Using PET-OMat-S in UPET 0.3.1, we compute the Young's modulus of 8 crystals of space group P-6m2 one by one until a candidate reaches 127.4 GPa within 10.0 GPa. Earlier calculations provide the mean nearest-neighbour distance of each candidate, listed in the following table.

```
candidate  mean nearest-neighbour distance (Å)
Co3Cu                                    2.458
Ti2SiGe                                  2.599
Ni2CuMo                                  2.545
V2PSe                                    2.431
Ta2Nb3C5                                 2.274
Cr4AlPbC2                                2.200
NbWB4                                    1.951
TiMo3N4                                  2.141
```

The choice of candidates follows a trend seen in earlier results for crystals of space group P-6m2. In these, a larger mean nearest-neighbour distance usually comes with a lower Young's modulus. Our first calculation, for TiMo3N4, gives 506.6 GPa. Since the result is too high, the next candidate has a larger mean nearest-neighbour distance. Ni2CuMo (2.545 Å) gives 127.8 GPa. The crystal thus meets the target of 127.4 GPa, and no further candidate is needed.